## Finding the pressure that gives AlPO4 (P3_121) the wanted lattice parameter c

The question here is what pressure brings the lattice parameter c of AlPO4 (P3_121) to 10.595 Å, to within 0.030 Å. Calculations with PBEsol in GPAW answer it. The runs are limited to the following settings: 0, 5, 10 and 15 GPa.

Starting at 0 GPa gives 11.040 Å.

The value so far is too high. Since pressure usually shortens the lattice parameters, the next run goes to 5 GPa, which gives 10.750 Å.

Drawing a straight line through the last two results puts the target near 7.7 GPa. I ran the nearest setting, 10 GPa, and got 10.616 Å.

That is within the tolerance, so the search stops here.